The aim is to find the thickness of a hydrogen-capped film with (111) faces at which Sn (diamond) has an electron affinity of 4.369 eV within 0.010 eV, using r2SCAN calculations in GPAW. Runs are available only at 3.8, 7.6, 11.3 and 15.1 Å.

Run 1 at 15.1 Å: 4.429 eV. A run at one limit of the range gave a value that is too high. The search can only move inward from there. Next comes 7.6 Å, with a result of 4.289 eV. Since the runs at 7.6 Å and 15.1 Å bracket the target, 11.3 Å is tried next and gives 4.369 eV. The result matches the target of 4.369 eV within the tolerance, so the search stops after three runs.